**Search over biaxial strain in the (001) plane for the effective hole mass of CsScCl4 (P4_2/nmc)**

Target: an effective hole mass of 2.07 mₑ for CsScCl4 (P4_2/nmc), within 0.01 mₑ. Setting varied: biaxial strain in the (001) plane. Method: rev-vdW-DF2 in CP2K 2026.2. The structures used here come from an earlier relaxation with PBEsol. Values are available at -2, -1, 0, +1 and +2 %. Other settings have no entries.

The first run, at 0 %, gives 2.01 mₑ.

Too low. A single run gives no direction, so we try +2 %. The result is 2.13 mₑ.

By a straight line through the last two points, the target lies at about +1.0 %. Nearest setting: +1 %. Result: 2.07 mₑ.

This matches the target of 2.07 mₑ within the tolerance. The search stops after three runs.